Which of 11 crystals that contain molybdenum has a maximum zone-centre phonon frequency without LO shift of 239.7 cm⁻¹, within 10.0 cm⁻¹? The maximum zone-centre phonon frequency without LO shift is calculated with MACE-MPA-0 in MACE, one candidate at a time. For each candidate, the volume per atom is known from earlier calculations:

```
candidate,structure,volume per atom (Å³)
W2MoSi6,C2/m,13.5
TaMo2,Cmcm,16.4
Zr2TiMo2N5,R-3m,11.1
Co2RuMo,P4/mmm,12.6
Nb3AlCuMo3,R3,16.1
Ti2Mo2CN,Pm,12.3
ZrHfMoN3,P3m1,11.4
MoSi4C5,P3m1,11.0
Ta2MoN3,P3,11.1
V3Ni8Mo,C2/m,11.7
Ta2Mo2CN,I-4m2,12.7
```

The search draws on a trend seen earlier for crystals that contain molybdenum: a larger volume per atom mostly comes with a lower maximum zone-centre phonon frequency without LO shift. For Ta2MoN3, the first candidate, the maximum zone-centre phonon frequency without LO shift comes out at 487.5 cm⁻¹. Above target, so the search moves to W2MoSi6, with a larger volume per atom (13.5 Å³), and obtains 397.0 cm⁻¹. That is too high, so a crystal with a larger volume per atom comes next: Nb3AlCuMo3, with a volume per atom of 16.1 Å³. It gives 280.1 cm⁻¹. To bring the value down, TaMo2 is chosen for its larger volume per atom of 16.4 Å³. It yields 230.9 cm⁻¹. This crystal fits the requirement within the tolerance, which completes the search after four runs.